# Which of the crystals that contain ruthenium has the density we are after?

We have 11 crystals that contain ruthenium and want one whose density is 10.5 g/cm³, give or take 0.3 g/cm³. The density is calculated with VASP at the LDA level, one crystal at a time. For every candidate we already know the mean atomic mass, as shown in the following table.

| candidate | mean atomic mass (u) |
|---|---|
| TaRu (P4/mmm) | 141.01 |
| Mg2RuH6 (Fm-3m) | 17.30 |
| RuSi (P2_13) | 64.58 |
| RuSi (CsCl type) | 64.58 |
| Ta2Ru (antifluorite) | 154.32 |
| VRu (CsCl type) | 76.01 |
| LaRuPO (P4/nmm) | 71.74 |
| Nb2Ru (Fmmm) | 95.63 |
| ZrRu (CsCl type) | 96.15 |
| LaRu2P2 (I4/mmm) | 80.60 |
| HfRu (CsCl type) | 139.78 |

In earlier results for crystals that contain ruthenium, the mean atomic mass and the density mostly rise together, with a higher mean atomic mass going with a higher density. This tells us which candidate to pick.

First, LaRu2P2: the calculation gives 8.0 g/cm³.

Since the value is too low, we look for a higher mean atomic mass. ZrRu has 96.15 u, and its result is 9.6 g/cm³.

That is too low, so we pick a crystal with a higher mean atomic mass: HfRu, whose mean atomic mass is 139.78 u. It gives 14.4 g/cm³.

Let us take stock after three runs. The results and the rule we followed both point to mean atomic mass between 96.15 u and 139.78 u for the crystal we are looking for. Unfortunately, no untried candidate lies in that window, and so we stop. For the record, ZrRu came closest, with 9.6 g/cm³.